Sought here is the biaxial strain in the (001) plane that gives NiW (P4/mmm) a density of 16.03 g/cm³ within 0.02 g/cm³. The values come from LDA in SIESTA 5.4.2. At settings other than -1.6, -0.8, 0, +0.8 and +1.6 %, no runs can be done.

First run: +0.8 %, giving 15.83 g/cm³.

Next is -0.8 %, chosen because stretching a crystal usually lowers its density and the value so far is too low. It gives 16.04 g/cm³.

The target of 16.03 g/cm³ is met within the tolerance, and the search is complete after two runs.